We seek the strain along [110] under uniaxial stress at which the volume per atom of InAg3 (Cu3Au type) reaches 17.77 Å³ within 0.01 Å³, using calculations with PBEsol in GPAW 26.7.0. The accessible settings are limited to -1.2, 0, +1.2 and +2.4 %.

The calculation at -1.2 % comes first and gives 17.62 Å³. The result is too low. It is known that stretching a crystal usually gives it more volume, which points to 0 %. The run at 0 % gives 17.67 Å³. From a straight line through the last two results, the target lies at about +2.4 %. We run at +2.4 %, the nearest setting available, and obtain 17.77 Å³. The result matches the target of 17.77 Å³ within tolerance, and no further runs are needed.